Screening of crystals that contain zinc for a target band gap

Among 14 crystals that contain zinc, a crystal with a band gap of 0.6 eV (tolerance 0.1 eV) was sought. Each candidate was calculated in turn with PBEsol in VASP. Values of mean nearest-neighbour distance for all candidates, taken from previous calculations, were as follows.

\begin{tabular}{lrr}
\hline
candidate & structure & mean nearest-neighbour distance (Å) \\
\hline
LaZnAgAs2 & P3m1 & 2.6674 \\
Mg2ZnSn2 & P2/c & 2.7436 \\
Zn2Al3 & C2/m & 2.7774 \\
MgZnO2 & Cmmm & 1.9483 \\
Zn3Sn2Te5 & C2/m & 2.8543 \\
HfTi3ZnAu & Cm & 2.7643 \\
MgZn3Te4 & Cm & 2.6482 \\
Zn2AlCuTe4 & Ama2 & 2.5640 \\
MgZnGa4O8 & F-43m & 1.9792 \\
Th2Zn & I4/mcm & 3.0100 \\
ZnAl4CdO8 & F-43m & 1.9400 \\
Zn2GeO3 & Cm & 1.9412 \\
ZnHgSnTe3 & Cm & 2.7219 \\
ZnCdHg4Te6 & C2 & 2.7091 \\
\hline
\end{tabular}

The candidates were ordered using a trend found in earlier results for crystals that contain zinc: those with a larger mean nearest-neighbour distance mostly had a smaller band gap.

The search started with Th2Zn, which gave 0.0 eV. To bring the value up, a smaller mean nearest-neighbour distance was needed. Zn2Al3, at 2.7774 Å, was calculated and returned 0.0 eV. Since the value fell short of the target, Zn2AlCuTe4 was chosen for its smaller mean nearest-neighbour distance of 2.5640 Å. The result was 0.6 eV. This crystal fulfilled the target, 0.6 eV, and the search ended after three runs.